Among 8 crystals of space group Immm that contain nitrogen, we look for a Debye temperature of 480 K, with a tolerance of 7 K. The Debye temperature is calculated with MACE-MPA-0 in MACE 0.3.16, one crystal after another.

Each candidate's mean atomic mass is available in advance, as listed below.

| candidate | mean atomic mass (u) |
|---|---|
| Hf2TeN2 | 102.52 |
| Zr2Hf3CN4 | 78.60 |
| Sc3S2N | 35.50 |
| LuIn2N3 | 74.44 |
| LuAl2N3 | 45.16 |
| Hf2TiNb2N5 | 66.07 |
| La3Ge2N3O4 | 55.67 |
| Ti4VCN4 | 31.04 |

For crystals of space group Immm that contain nitrogen, earlier results suggest that as the mean atomic mass rises, the Debye temperature tends to fall. That helps in choosing which candidate to try.

1. We start with Hf2TeN2, which gives 262 K.
2. Since the value is too low, we move to LuIn2N3, which has a lower mean atomic mass (74.44 u). The result is 457 K.
3. A straight line through the last two points reaches the target at a mean atomic mass near 71.13 u. The best match left is Hf2TiNb2N5, with a mean atomic mass of 66.07 u, which gives 476 K.

This crystal meets the target of 480 K, so the search stops after three runs.